The aim here is to find the biaxial strain in the (111) plane at which NaI (rock salt) has a mean nearest-neighbour distance of 3.199 Å, within 0.001 Å, using PBEsol calculations in GPAW. Calculations can be carried out only at -1, -0.5, 0, +0.5 and +1 %, so any answer is restricted to these settings.

The search begins with a run at −1 %. The result is 3.191 Å. Because stretching a crystal usually moves its atoms apart and the current value is too low, the workflow selects −0.5 % as the next setting. It returns 3.197 Å. The last step went the right way but not far enough, so the next run is at 0 %. It gives 3.202 Å. The workflow reports no suitable setting. The target, 3.199 Å, falls between the results of the adjacent settings −0.5 % and 0 %, and neither is within the tolerance. −0.5 % is the closer, giving 3.197 Å. A linear estimate puts the crossing at about −0.30 %.